Aim: find the biaxial strain in the (001) plane at which ZrIr3 (Cu3Au type) has a density of 17.7 g/cm³, within 0.1 g/cm³. Method: PBEsol, run in the unnamed plane-wave code. Runs are possible only at -1.5, 0, +1.5 and +3 %.

The first run, at 0 %, gives 18.2 g/cm³.
+1.5 % is tried next because the value so far is too high and stretching a crystal usually lowers its density. The result is 18.0 g/cm³.
A straight line through the two latest points meets the target at roughly +3.8 %. Next is +3 %, the nearest available, giving 17.7 g/cm³.
The result is within the tolerance. The search is complete after three runs.